I looked for the biaxial strain in the (010) plane that gives TaVSb2O10 (Amm2) a band gap of 1.24 eV, allowing 0.01 eV either way. The calculations use PBEsol in Quantum ESPRESSO. The available runs cover 0, +0.75, +1.5 and +2.25 % and nothing in between.

The first run, at 0 %, gives 1.30 eV. My first run used a setting at one end of the available range, and the value came out too high. That left only the settings on one side. I ran +0.75 % next, and it gave 1.24 eV. This lies close enough to the target of 1.24 eV, and I stopped after two runs.